Which of 9 films with (0001) faces has an electron affinity of 1.6 eV, within 0.1 eV? We calculate the electron affinity for one candidate at a time, with PBE in the unnamed code. We start from the band gap values of the candidates, which come from earlier calculations:

| candidate | crystal structure | film | band gap (eV) |
|---|---|---|---|
| Rh2O3(0001) | R-3c | 18.7 Å | 0.466 |
| In2O3(0001) | R-3c | 12.3 Å | 1.213 |
| Mg2TiSiO6(0001) | – | 9 Å, Si at the surface | 3.442 |
| MgGeO3(0001) | R-3 | 9.3 Å | 3.652 |
| GaInO3(0001) | R-3 | 14.3 Å | 1.583 |
| La2O3(0001) | P-3m1 | 18.6 Å | 3.944 |
| Mg2TiGeO6(0001) | – | 9 Å, Ge at the surface | 3.456 |
| Ni2O3(0001) | R-3c | 4.4 Å | 0.385 |
| Y2O3(0001) | R-3c | 7.6 Å | 2.619 |

Among films with (0001) faces, a larger band gap mostly goes with a smaller electron affinity, according to earlier results. This helps us choose.

Starting with Rh2O3(0001), we get an electron affinity of 4.5 eV. Too high. We pick a crystal with a larger band gap, Mg2TiSiO6(0001) (3.442 eV), and get 3.8 eV. This lies above the target. A crystal with a larger band gap comes next, namely La2O3(0001) (3.944 eV), and the result is 1.6 eV. This is the crystal we were looking for.